Screening crystals of two elements for a target electronic permittivity

The question was which of 16 crystals of two elements had an electronic permittivity of 5.58, within 0.20. The electronic permittivity was calculated for one candidate at a time with r2SCAN in the unnamed plane-wave code.

Below, each candidate is listed with its band gap, taken from earlier calculations.

| candidate | structure | band gap (eV) |
|---|---|---|
| TiO2 | P4_2/mnm | 2.22 |
| KH | rock salt | 3.88 |
| BaF2 | fluorite | 7.41 |
| AlSb | wurtzite | 1.40 |
| MgS | P6_3mc | 4.14 |
| ZnO2 | Pa-3 | 2.88 |
| AlN | P6_3/mmc | 4.03 |
| Al2O3 | C2/m | 5.55 |
| CdS | P6_3mc | 1.56 |
| Lu2S3 | R-3c | 2.85 |
| Li2S | antifluorite | 3.87 |
| CaS | rock salt | 2.80 |
| Al2O3 | R-3c | 7.14 |
| In2O3 | Ia-3 | 1.66 |
| BeSe | zinc blende | 3.12 |
| HfSe2 | I-42d | 2.16 |

For crystals of two elements, earlier results indicated that the electronic permittivity was mostly lower where the band gap was larger. This rule guided the search. The first candidate was CaS, whose electronic permittivity came out as 4.59. To raise the value, In2O3 was calculated next, its band gap being 1.66 eV and thus smaller. The result was 4.32. The result for In2O3 moved away from the target, against the rule of thumb, so the band gap was not all that counted. A candidate with a smaller band gap was needed because the result was too low. AlSb, with 1.40 eV, gave 10.04. The value lay above the target, so CdS, with a larger band gap (1.56 eV), followed. It gave 5.48. As this crystal met the target of 5.58, it was taken as the result of the search.